For MgO (rock salt), we vary the pressure and calculate the minimum direct gap with PBE in FLEUR until it meets 5.023 eV, within 0.020 eV. All calculations use structures relaxed beforehand with r2SCAN. Our setup supports runs at 0, 3, 6 and 9 GPa only.

At 0 GPa, the first calculation yields 4.851 eV. The first run uses a setting at the end of the available range and gives a value that is too low. Only settings on one side remain, so the next run uses 6 GPa, which gives 5.180 eV.

A linear estimate from the last two runs puts the target near 3.1 GPa. We run at 3 GPa, the closest available setting, and obtain 5.016 eV. That is within the tolerance, which ends the search after three runs.